We look for the strain along [110] under uniaxial stress that gives LiYCu4 (F-43m) a mean nearest-neighbour distance of 2.546 Å, within 0.002 Å. Each run is an LDA calculation in SIESTA 5.4.2. Runs were possible at a fixed set of settings only. These were -2.25, -1.5, -0.75 and 0 %.

The first run is at 0 %. It gives 2.576 Å.

It is known that stretching a crystal usually moves its atoms apart. With the value too high, the search turns to -0.75 %. The result there is 2.566 Å.

Draw a straight line through the last two points. It reaches the target near -2.25 %. At -2.25 %, the nearest option, the result is 2.545 Å.

This is close enough to the target of 2.546 Å. The search stops after three runs.